### Finding the share of Se replaced by S that gives InSe (rock salt) the mean nearest-neighbour distance we want

We run UPET with PET-MAD-S 1.6 on InSe (rock salt) and change the share of Se replaced by S until the mean nearest-neighbour distance lands on 2.86 Å, within 0.01 Å. Here the calculations cover 0, 25, 50, 75 and 100 % and no other settings.

At 50 %, our first calculation gives 2.88 Å. We're above the target, but with a single run we can't tell which direction helps. So we run at 0 % and get 2.93 Å. The linear estimate from the last two runs puts the target at about 70 %. So we go to 75 %, the nearest setting we have, which gives 2.85 Å. That is within the tolerance, so we stop here after three runs.